### Finding the biaxial strain in the (110) plane that gives ScVO4 (I4_1/amd) a wanted minimum direct gap

We want to find the biaxial strain in the (110) plane at which ScVO4 (I4_1/amd) attains a minimum direct gap of 2.526 eV, to within 0.010 eV. This is done with a series of calculations using PBEsol in Quantum ESPRESSO 7.5. A run is possible at each of -3, -1.5, 0, +1.5 and +3 %, and these are the only settings we can use.

The first run, at +3 %, gives 2.502 eV.

The first run already used a setting at one end of the available range, and its value came out too low. Only settings on one side of it are therefore left to try, so the search moves on to +1.5 %, which gives 2.553 eV.

Although the target of 2.526 eV lies between the results for +1.5 % and +3 %, which are neighbours among the available settings, neither result is within the tolerance, so no setting meets the requirement. The nearest is +3 %, giving 2.502 eV. Interpolating linearly between the two suggests that the target would be reached at roughly +2.3 %.